### Finding the biaxial strain in the (10-10) plane that gives Si5Ge7 (P3m1) the wanted in-plane stress

At what biaxial strain in the (10-10) plane does Si5Ge7 (P3m1) reach an in-plane stress of -6.3 GPa, within 0.6 GPa? To find out, I run calculations with Tersoff in LAMMPS. For reference, the settings that can be run are -3, -1.5, +1.5 and +3 %. Values in between cannot be computed directly.

The first run, at -1.5 %, gives -2.9 GPa.

So far the result is too high. It is known that more stretching needs more tensile stress. That points to -3 % as the next setting, and it gives -6.0 GPa.

That is close enough to the target of -6.3 GPa, and the search stops after two runs.